Our aim was to identify, among 13 crystals that contain oxygen, a crystal with a density of 6.34 g/cm³ to within 0.20 g/cm³. Each candidate's density was calculated in turn with r2SCAN in VASP. For each candidate we already had the mean atomic mass, as shown in the following table.

| candidate | structure | mean atomic mass (u) |
|---|---|---|
| Cs2Rb2Br2O | I4/mmm | 88 |
| Pb2SO | Pmma | 116 |
| Ca4As2O | I4/mmm | 47 |
| NaNbO3 | R3m | 33 |
| LaInO3 | Pnma | 60 |
| Na2BH4ClO4 | P4/nmm | 13 |
| MgZn4CdO6 | Cm | 41 |
| Hf2Sb2O7 | Fd-3m | 65 |
| MgZn4O5 | R-3m | 37 |
| ZrHfSnO6 | P3m1 | 54 |
| Sr2TaInO6 | I4/m | 57 |
| LuGaO3 | C2/m | 59 |
| CdFe2O4 | I4_1/amd | 41 |

For crystals that contain oxygen, previous results indicate that the density tends to be higher where the mean atomic mass is higher, and the choice of the next candidate followed this trend.

The search opened with ZrHfSnO6, which gave 8.23 g/cm³. Since the value lay above the target, the next candidate was MgZn4O5, which has a lower mean atomic mass of 37 u, and its calculation returned 6.29 g/cm³. With this result the sought crystal had been found, and no further candidates were examined.